Which of 14 crystals of space group R3m that contain selenium has an elastic constant C12 of 23.66 GPa, within 0.90 GPa? To answer this, we calculated the elastic constant C12 of the candidates one at a time, with PBEsol in VASP 6.6.1.

Previous calculations provide the mean nearest-neighbour distance for all candidates, which are summarised in the table that follows.

```
candidate,mean nearest-neighbour distance (Å)
Be3CdSeS3,2.1693
Ge2TeSe,2.7483
GaCdAsSe,2.4958
MgZnSe2,2.4735
Hg5TeSeS3,2.5916
Be3CdSe3S,2.2365
AlHgSbSe,2.5490
CuSeCN,1.5096
MgHgSe2,2.5983
LiCoSeO,2.0778
MgCdSe2,2.5878
CdPbTeSe,2.9471
Sn2Pb3Se3S2,2.9618
SnPbTeSe,3.0470
```

Among crystals of space group R3m that contain selenium, a larger mean nearest-neighbour distance has generally gone together with a lower elastic constant C12 in earlier results, so the search was steered accordingly.

A first calculation, for CdPbTeSe, yielded an elastic constant C12 of 40.49 GPa.

With the value above the target, we moved to SnPbTeSe, whose mean nearest-neighbour distance of 3.0470 Å is larger, and found 23.76 GPa.

With this result the sought crystal had been found, and no further candidates were examined.